The uniaxial stress of NaMgSb (P4/nmm) is to be brought to 0.286 GPa, with a tolerance of 0.070 GPa, by varying the strain along [110] under uniaxial stress. All values are obtained from PBEsol calculations in GPAW 26.7.0. Calculations can be carried out at the following settings only: -2, -1, +1 and +2 %.

A first run is made at -2 %, and a value of -0.728 GPa is obtained. The next setting is fixed by the observation that more stretching needs more tensile stress. As the present value is too low, the run is made at -1 %. It gives -0.351 GPa. Drawing a straight line through the two most recent results places the target at about +0.7 %. The calculation is carried out at +1 %, the setting closest to this, giving 0.328 GPa. The target of 0.286 GPa is thus met within the tolerance, and the search is complete after three runs.